Finding the pressure that gives Te2C (Pa-3) a chosen minimum direct gap

The question here is at which pressure the minimum direct gap of Te2C (Pa-3) reaches 1.195 eV, within 0.050 eV. We answer it with r2SCAN+D3(BJ) calculations in VASP. The list of possible settings is short: 0, 1.5, 3 and 6 GPa. Nothing outside that list can be run.

A first run at 0 GPa gives 1.545 eV.

Starting at the edge of the available settings gave a value above what we want. Nothing lies past that edge, so the search can only continue inward, with 1.5 GPa. That run gives 1.212 eV.

That falls within the tolerance, so we are done.